## The density of Ge2CO2 (I-4m2) as a function of biaxial strain in the (001) plane

Using PBE+D3 in Quantum ESPRESSO 7.5, we search for the biaxial strain in the (001) plane that gives Ge2CO2 (I-4m2) a density of 5.072 g/cm³, within 0.006 g/cm³. The settings available for the runs were -3, -2, -1 and 0 %, and no others.

We start at -1 %, which gives 5.106 g/cm³.

The value so far is too high. Since stretching a crystal usually lowers its density, the next setting should lie on the side that corrects this, so we try 0 %, which gives 5.072 g/cm³. With this result inside the tolerance, we can stop the search.